At what pressure does FeC5O5 (C2/c) attain a band gap of 3.78 eV, to within 0.02 eV? Calculations with r2SCAN+rVV10 in VASP 6.6.1 are used to answer this. Structural relaxation was carried out beforehand with a different method, r2SCAN+D3(BJ). Calculations are available only at the following settings: 0, 1.5, 3 and 6 GPa.

The first run, at 0 GPa, gives 3.83 eV. The first run lay at the limit of the available settings, and its value is too high. Of the settings left, 3 GPa is taken next. The result is 3.69 eV. A straight line through the last two results reaches the target at about 1.1 GPa. The nearest available setting, 1.5 GPa, gives 3.74 eV. The adjacent settings 0 GPa and 1.5 GPa enclose the target of 3.78 eV between their results, and no further setting lies between them. Neither result is within the tolerance. The closest result is that of 1.5 GPa, 3.74 eV, and a straight line between the two reaches the target near 0.8 GPa.

The table that follows lists each of the runs described above, ordered as they were performed.

| pressure (GPa) | band gap (eV) |
|---|---|
| 0 | 3.83 |
| 3 | 3.69 |
| 1.5 | 3.74 |